**Search over biaxial strain in the (0001) plane for a set mean nearest-neighbour distance of Ga2InN3 (P3m1)**

The mean nearest-neighbour distance of Ga2InN3 (P3m1) should come to 1.9941 Å (tolerance 0.0010 Å). The biaxial strain in the (0001) plane is varied, and each setting is calculated with PET-OMat-S in UPET. Calculations are limited to -2, -1, 0, +1 and +2 %.

At +1 % the result is 1.9989 Å. So far the value is too high. Known from physics: stretching a crystal usually moves its atoms apart. Next run uses 0 % and gives 1.9934 Å. This meets the target of 1.9941 Å. Search ends.